Among 10 crystals of space group P4/nmm, which one reaches a volume per atom of 27.74 Å³, within 0.60 Å³? We calculate the volume per atom with rev-vdW-DF2 in Quantum ESPRESSO 7.5, candidate by candidate.

The table gives the known mean atomic mass of each candidate:

| candidate | mean atomic mass (u) |
|---|---|
| BiBrO | 101.63 |
| SrPbF4 | 61.80 |
| PBr5 | 71.75 |
| PI5 | 110.91 |
| MgGeO2 | 32.23 |
| SrSnBr4 | 87.66 |
| SnO | 67.35 |
| PCl5 | 34.70 |
| NiO | 37.35 |
| InSb | 118.29 |

Earlier results for crystals of space group P4/nmm show a trend. Those with a higher mean atomic mass mostly have a larger volume per atom. We use this to guide the choice. The search begins with BiBrO, which gives 21.34 Å³. Below the target, so we move to a higher mean atomic mass. InSb (118.29 u) yields 27.64 Å³. This is the crystal we were looking for. Its result matches the target, 27.74 Å³.